For Co2Pd (Immm), the thickness of a film with (001) faces was sought at which the mean nearest-neighbour distance equalled 2.4572 Å to within 0.0030 Å. The runs used PBEsol in VASP. The workflow allowed runs at 4, 7.9, 11.9 and 15.8 Å and at no other settings.

The first run, at 4 Å, gave 2.4190 Å. A value that was too low came from the first run, which had used the setting at the end of the range. The search therefore continued with 7.9 Å on the only side left, and this run gave 2.4569 Å. The tolerance was met at this point, and the search ended.